The question is which of 10 films with (010) faces has an ionisation energy of 8.110 eV, within 0.100 eV. The ionisation energy is calculated for one candidate at a time with HSE06@PBE in GPAW. For the structures themselves, a relaxation with PBE was done first, and these calculations start from it. For each candidate we already have the band gap from earlier calculations:

| candidate | crystal structure | film | band gap (eV) |
|---|---|---|---|
| GaAlP2(010) | Pmc2_1 | 6.7 Å | 2.4 |
| HfSiO4(010) | Cmmm | 9.8 Å | 3.0 |
| GeSnO4(010) | Cmmm | 13.3 Å | 2.3 |
| AlGa2As2P(010) | Imm2 | 18.0 Å | 1.6 |
| Ga2InN3(010) | Cm | 15.0 Å | 1.7 |
| Al2GaIn2P5(010) | Cm | 4.0 Å | 2.7 |
| Ge4SnTe4S(010) | Cm | 4.2 Å | 1.3 |
| InAlN2(010) | Pmc2_1 | 17.4 Å | 2.0 |
| AlGa3InAs5(010) | Cm | 8.3 Å | 1.7 |
| HfO2(010) | Pca2_1 | 10.1 Å | 5.2 |

For films with (010) faces, earlier results show that those with a larger band gap mostly have a higher ionisation energy. That helps decide which candidate to try next.

The first candidate is InAlN2(010), with an ionisation energy of 5.953 eV. This is too low. Going to a larger band gap leads to Al2GaIn2P5(010), at 2.7 eV, which gives 6.132 eV. That falls short, so the next candidate is HfO2(010), with a larger band gap of 5.2 eV. Its result is 8.242 eV. Too high, so the next choice is HfSiO4(010), whose band gap is smaller at 3.0 eV. The result is 8.090 eV. This crystal matches the target within tolerance, which ends the search.